Which of these 10 crystals of space group Fm-3m has a formation energy of −0.42 eV/atom, within 0.10 eV/atom? To find out, we calculate the formation energy candidate by candidate, with PBEsol in SIESTA. Earlier calculations provide the mean nearest-neighbour distance of every candidate, which we collect here.

| candidate | mean nearest-neighbour distance (Å) |
|---|---|
| TlPb3 | 3.409 |
| ScPb2BiS6 | 2.677 |
| Cs2PdF6 | 2.196 |
| Rb2ScTlCl6 | 2.790 |
| CaMoPb2O6 | 2.142 |
| Ba2TaAlO6 | 2.145 |
| Au7Pd | 2.880 |
| BaSrZr2O6 | 2.253 |
| Ba2TiNbO6 | 2.178 |
| Ba2ZrTaO6 | 2.206 |

In earlier results for crystals of space group Fm-3m, crystals whose mean nearest-neighbour distance is larger mostly have a formation energy that is higher. This gives us a reasonable order in which to try the candidates. The calculation for CaMoPb2O6 comes first and gives −2.04 eV/atom. The result is below the target. We therefore choose a candidate with a larger mean nearest-neighbour distance, namely ScPb2BiS6 at 2.677 Å, and obtain −0.40 eV/atom. With this, the target of −0.42 eV/atom is met, and the search among the crystals ends.